The task is set for Mg3Zn5O8 (Pm). At which share of Mg replaced by Cd does its volume per atom come to 13.39 Å³, within 0.08 Å³? Calculations with SevenNet-l3i5 in SevenNet are used to answer this. Calculations can be carried out at 0, 33.3, 66.7 and 100 %, and at no other settings.

The starting point is 33.3 %. There, 12.88 Å³ is found. This result is too low. To find the direction, a second run is needed. At 66.7 %, it gives 13.42 Å³. With this, the tolerance is met after two runs. No further runs are made.